A target formation energy among crystals that contain zirconium

The task is to pick, from 8 crystals that contain zirconium, one with a formation energy of -1.033 eV/atom, allowing 0.030 eV/atom either way. The formation energy of each candidate is calculated with PET-OMat-S in UPET, one at a time. The following table gives, for each candidate, the mean nearest-neighbour distance found in earlier calculations.

```
candidate    structure  mean nearest-neighbour distance (Å)
Zr7HfC6N2         C2/m                                2.320
ZrN           P6_3/mmc                                2.182
Zr4Ni7Ge6        Im-3m                                2.544
ZrNbN2            C2/m                                2.229
Zr8Al4CN3        P-3m1                                2.458
ZrTi6MoS16        Immm                                2.381
ZrCuSiAs        P4/nmm                                2.601
Zr2Ti2Si3Ge         Pm                                2.566
```

A useful guide here comes from earlier results for crystals that contain zirconium. In these, a larger mean nearest-neighbour distance is mostly found together with a higher formation energy, and we chose candidates accordingly.

1. Our first choice is Zr2Ti2Si3Ge, with a calculated formation energy of -0.779 eV/atom.
2. We need to bring the value down, so the next crystal should have a smaller mean nearest-neighbour distance. We pick Zr8Al4CN3 (2.458 Å) and get -1.022 eV/atom.

So this is the crystal that was sought, and the search ends at this point.